This section seeks the biaxial strain in the (010) plane that brings the mean nearest-neighbour distance of TiTaSi3Ge (C222) to 2.5180 Å, within 0.0050 Å. The calculations are done with PET-OMat-S in UPET 0.3.1. Only the settings -4.5, -3, -1.5 and 0 % were available for the runs.

First, 0 % is tried, giving 2.5517 Å. It is known that stretching a crystal usually moves its atoms apart. With the present value too high, the next run therefore uses -3 %, which yields 2.4830 Å. According to a linear estimate from the last two runs, the target lies near -1.5 %. The closest available setting, -1.5 %, gives 2.5175 Å. With this value inside the tolerance, the search is complete after three runs.